Among 14 crystals that contain gallium, which one comes to a band gap of 3.519 eV, within 0.100 eV? To find out, LDA calculations are run in Quantum ESPRESSO, one crystal at a time. Structural relaxation was done first, with PBEsol, and the calculations here were run on the resulting structures.

For every candidate the mean atomic mass is known in advance. It is given in the table below.

```
candidate,structure,mean atomic mass (u)
Zn2Al3GaO8,R-3m,29
GaAlN2,P3m1,31
Ga3AsN2,P3m1,52
GaIn2AsP2,P3m1,73
YScGaN3,Imm2,41
LiGa2AgTe4,I-4,96
GaInCu2O4,P-3m1,47
Ga2O3,C2/m,37
YGaCu2S4,I-4,52
Ga4InSb3P2,R3m,82
Ga2AsP,R3m,61
AlGaHgSe2,C2/m,91
ScGaN2,R-3m,36
NaGaTe2,I4/mcm,87
```

For crystals that contain gallium, earlier results suggest that mean atomic mass and band gap move in opposite directions: a higher mean atomic mass usually means a smaller band gap. This is how the candidates are chosen.

1. The first candidate is Ga3AsN2, with a band gap of 0.000 eV.
2. Below the target. Next is Zn2Al3GaO8, with a mean atomic mass of 29 u, which is lower. The calculation gives 3.579 eV.

So this crystal meets the target 3.519 eV, and no further candidates need to be checked.